**Search over share of Sr replaced by Ba for a target Debye temperature in SrF2 (fluorite)**

The aim here is to find the share of Sr replaced by Ba at which SrF2 (fluorite) has a Debye temperature of 300 K, within 4 K. The Debye temperature was calculated with PBEsol in VASP 6.6.1. The setting can take only the values 0, 25, 50, 75 and 100 %, and no other values were available for the calculations.

Starting at 25 %, we obtain 343 K. This lies above the target. To learn in which direction the value changes, a second run was made at 0 %, giving 371 K. The linear estimate based on the last two runs is about 63 %. At 75 %, the nearest setting available, the result is 300 K. At 75 %, the result of 300 K lies within the tolerance, and the search ends after three runs.